This page follows a search among 10 crystals that contain germanium for a mean nearest-neighbour distance of 1.962 Å, within 0.030 Å. Each candidate gets its own MACE-MPA-0 calculation in MACE.

The following table gives the mean atomic mass, known in advance, for each candidate.

| candidate | structure | mean atomic mass (u) |
|---|---|---|
| Ge3Sn5 | Cm | 101 |
| Sc10Si3Ge3 | P-62m | 47 |
| CrWSi2Ge2 | Amm2 | 73 |
| SrCaGe2O6 | Pmma | 37 |
| Si4Ge2SnC | P3m1 | 49 |
| ZrFe6Ge6 | P6/mmm | 66 |
| TiGe3O8 | P-43m | 33 |
| ZrSi2GeN4O2 | P1 | 31 |
| NbGeO4 | P2/c | 38 |
| YMn6Ge4Sn2 | P-6m2 | 73 |

We choose candidates using a trend from earlier results for crystals that contain germanium: where the mean atomic mass is higher, the mean nearest-neighbour distance is mostly larger. Our first calculation, for Ge3Sn5, yields 2.679 Å. This is too high, so we move to a crystal with a lower mean atomic mass: Si4Ge2SnC, with 49 u. It gives 2.326 Å. Since the value is too high, we try ZrSi2GeN4O2, which has a lower mean atomic mass (31 u). It gives 1.727 Å. A straight line through the last two results puts the target at a mean atomic mass of about 38 u. Of the crystals left, NbGeO4 comes nearest, with 38 u. It gives 1.943 Å. So this crystal is the one we look for, found after four runs.